A computational search of crystals of three elements for a specified band gap

This search targets a band gap of 2.0 eV, within 0.1 eV, among 13 crystals of three elements. Each candidate is calculated separately with PBE+D3 in GPAW 26.7.0. Before the calculations, each crystal structure was relaxed with PBEsol. For all candidates, the mean atomic mass is available beforehand:

```
candidate         mean atomic mass (u)
CaZn2P2 (P-3m1)                     47
GePb2C (R3m)                       125
Al2GaN3 (Cm)                        28
MgGa2O4 (spinel)                    33
Zn2TeSe (P3m1)                      84
TlAuP2 (R3m)                       116
Al5Sb4P (Imm2)                      65
InAgO2 (R-3m)                       64
Al5As4P (Imm2)                      47
MgCdS2 (P3m1)                       50
Si3N2O3 (Cmc2_1)                    20
CaCd2P2 (P-3m1)                     65
CdCuS2 (P3m1)                       60
```

Prior data on crystals of three elements link a higher mean atomic mass with a smaller band gap in most cases. This relation directs the search.

First, Al2GaN3 is calculated, yielding 3.4 eV. To lower the result, the search moves to a higher mean atomic mass with CdCuS2 (60 u), which gives 0.0 eV. To raise the result, the search moves to a lower mean atomic mass with MgGa2O4 (33 u), which gives 3.5 eV. The value is too high. Next comes MgCdS2, with a higher mean atomic mass of 50 u, giving 2.0 eV. This is the crystal sought, and the search ends after four runs.